The minimum direct gap of GaAlN2 (R3m) should come to 2.750 eV, within 0.010 eV. Calculations in VASP 6.6.1 with PBEsol show at which pressure this happens. Runs are possible only at 0, 1.5, 3 and 4.5 GPa.

A run at 0 GPa opens the search with 2.665 eV.

The first run uses the setting at one end of the range and gives a value that is too low. Only settings on one side remain, so 1.5 GPa comes next. It gives 2.718 eV.

The last two runs, joined by a straight line, point to about 2.4 GPa. The next run, at 3 GPa, the nearest available setting, gives 2.770 eV.

The target, 2.750 eV, falls between two neighbouring settings, 1.5 GPa and 3 GPa. Neither result lies within the tolerance, so no setting fits. 3 GPa comes nearest with 2.770 eV. By linear interpolation, the target corresponds to about 2.4 GPa.

The following table gives every run, in the order it was made.

| pressure (GPa) | minimum direct gap (eV) |
|---|---|
| 0 | 2.665 |
| 1.5 | 2.718 |
| 3 | 2.770 |